### Screening crystals that contain arsenic for a target minimum direct gap

The question addressed is which of 13 crystals that contain arsenic reaches a minimum direct gap of 0.712 eV, within 0.050 eV. The minimum direct gap is obtained candidate by candidate from r2SCAN calculations in VASP.

The following table gives the known mean atomic mass for every candidate.

```
candidate    structure  mean atomic mass (u)
Ga2AgAsSe2       I-4m2                 80.03
Ga7SbAs7P           Cm                 72.83
LiAsF6             R-3                 24.48
AlSbAsP           P3m1                 63.66
Al2BAsP2         I-4m2                 33.61
AlGa3In2As6         Cm                 76.28
In3As2P           Pmm2                 87.55
AlIn2AsP2         Imm2                 65.58
Ga4As3P           P3m1                 66.83
Al4Sb2AsP         P3m1                 57.17
Mg2AsI             R3m                 62.61
GaAlAs2         Pmc2_1                 61.64
Y4As2Te3         P-43m                 98.70
```

The choice of candidates is guided by earlier results for crystals that contain arsenic, in which a higher mean atomic mass mostly accompanies a smaller minimum direct gap.

The first calculation, for Y4As2Te3, gives 0.280 eV. The value is below the target. A lower mean atomic mass is therefore sought, and Ga2AgAsSe2 (80.03 u) is calculated next, giving 0.330 eV. This is too low, so a crystal with a lower mean atomic mass is taken next. The choice is AlGa3In2As6, with a mean atomic mass of 76.28 u, and it gives 0.689 eV. This crystal therefore meets the target of 0.712 eV, and the search concludes after three runs.